Target: minimum direct gap of MgZn2O3 (P3m1) equal to 1.72 eV, within 0.02 eV. The thickness of a film with (11-20) faces needed is found from PBEsol calculations in VASP 6.6.1. Runs are possible only at the following settings: 4.8, 6.5, 8.1 and 9.7 Å.

Run 1, at 6.5 Å: 1.82 eV. Above target. To learn the direction, 9.7 Å is tried next: 1.63 eV. Since the target falls between the values at 6.5 Å and 9.7 Å, a run at 8.1 Å follows. Result: 1.71 eV. The value is within the tolerance, and the search was stopped here, after three runs.